**On the minimum direct gap of crystals of space group R3 and the choice of a crystal with a set value**

To find which of 12 crystals of space group R3 reaches a minimum direct gap of 1.5 eV to within 0.2 eV, candidates were calculated in turn using PBE as implemented in VASP. For each candidate, the volume per atom had already been calculated. These values are as follows.

```
candidate,volume per atom (Å³)
LaGa2BiO6,12.4
MgTi2GeO6,11.3
TiBe2GeO6,9.9
MgGeSn2O6,12.7
Al3GaO6,9.1
MgCdPb2O6,13.6
Al3GaS6,17.8
HfZn2GeO6,10.9
Ag5AuCl6,27.3
LaFe2BiO6,12.6
MgZnSi2O6,9.2
Al3GaSe6,21.4
```

Earlier results for crystals of space group R3 show that those with a larger volume per atom mostly have a smaller minimum direct gap, and this trend guided the choice.

1. The first candidate is Al3GaO6, whose minimum direct gap comes out as 4.6 eV.
2. As the value is above the target, Al3GaSe6 is chosen next for its larger volume per atom of 21.4 Å³, and it gives 0.5 eV.
3. A linear estimate from the two latest results places the target near a volume per atom of 18.4 Å³. The nearest remaining crystal is Al3GaS6 (17.8 Å³), which yields 2.1 eV.

The search ended without a match. Taken together, the results and the rule that guided the search place the sought crystal at a volume per atom between 17.8 Å³ and 21.4 Å³, yet none of the remaining candidates falls within that interval. The closest value obtained was that of Al3GaS6, at 2.1 eV.